Target: a minimum direct gap of 0.641 eV ± 0.030 eV for InAs (zinc blende). Parameter varied: thickness of a film with (110) faces. Method: PBEsol, VASP 6.6.1. The available settings are limited to 6.5, 10.8, 15.1 and 19.4 Å, and each run uses one of these.

Run 1, at 15.1 Å, gives 0.454 eV. Too low. To learn which direction raises it, the next run is at 19.4 Å, which gives 0.335 eV. Since the last step increased the distance to the target, the search turns to the other side, at 10.8 Å, where the result is 0.633 eV. This is within the tolerance, and the search ends.